Among 15 crystals that contain scandium, one with a density of 4.199 g/cm³, within 0.100 g/cm³, is sought. Candidates are calculated one at a time with PET-OMat-S+D3(BJ) in UPET 0.3.1. The mean atomic mass of each candidate is already known:

```
candidate        structure  mean atomic mass (u)
Sc2AlN3             I4/mmm                    26
ScAl3N4               P3m1                    23
ScAuSi        half-Heusler                    90
Sc3AlInN5              R3m                    35
LaScB2S6               R-3                    40
ScSbTe2S               R3m                    91
ScAl2Ga2InN6            Cm                    36
ScHS2               Cmc2_1                    28
ScGaO3            P6_3/mmc                    33
Y2ScInN4             I-4m2                    49
CsK2ScV2O8           P-3m1                    35
ScGaO3                C2/m                    33
Sc2O3                P-3m1                    28
La3Sc2InN6            P3m1                    59
ScAlCu2O4             C2/m                    33
```

The choice is guided by earlier results for crystals that contain scandium: where the mean atomic mass is higher, the density is mostly higher as well.

1. Calculated first, ScAl2Ga2InN6 gives 4.966 g/cm³.
2. This is more than the target, which points toward a lower mean atomic mass. ScAl3N4, with 23 u, gives 3.333 g/cm³.
3. That is too low, so a crystal with a higher mean atomic mass comes next: Sc3AlInN5, with 35 u. It gives 5.271 g/cm³.
4. The value is too high, so Sc2AlN3 is tried next for its lower mean atomic mass of 26 u. It gives 4.233 g/cm³.

That meets the target of 4.199 g/cm³, and the search stops after four runs.